The question is which of 12 crystals that contain aluminium has a mean nearest-neighbour distance of 2.6099 Å, within 0.0300 Å. The mean nearest-neighbour distance is calculated for one candidate at a time with r2SCAN in VASP.

The candidates are listed below together with their mean atomic mass, which is known in advance.

| candidate | structure | mean atomic mass (u) |
|---|---|---|
| YAl2Ni | Cmcm | 50.4 |
| TiAl3Co3W | R-3m | 61.2 |
| Al3CuPd3Pt | P4mm | 82.4 |
| AlGa2P3 | Cm | 43.2 |
| AlMoN2 | Pmma | 37.7 |
| MgAlGaO4 | R3m | 26.4 |
| KZr2AlO6 | Pmmm | 34.5 |
| AlCo6P4 | P-6m2 | 45.9 |
| La2AlCu3O6 | C2/m | 49.3 |
| Hf2Al3C2N3 | Imm2 | 50.4 |
| Al3InSb2As2 | P-4m2 | 73.6 |
| ZrTiAl4O10 | Amm2 | 25.4 |

Earlier results for crystals that contain aluminium show that those with a higher mean atomic mass mostly have a larger mean nearest-neighbour distance. This guides the choice of candidates.

The first candidate is ZrTiAl4O10, with a calculated mean nearest-neighbour distance of 1.8664 Å. The result lies below the target. Moving to a higher mean atomic mass, the next candidate is Al3InSb2As2 (73.6 u), which gives 2.5795 Å. A straight line through the last two results puts the target at a mean atomic mass of about 75.7 u. Of the remaining candidates, Al3CuPd3Pt comes closest (82.4 u), and it gives 2.6032 Å. The result matches the target of 2.6099 Å within the tolerance, so this crystal is the one sought, found after three runs.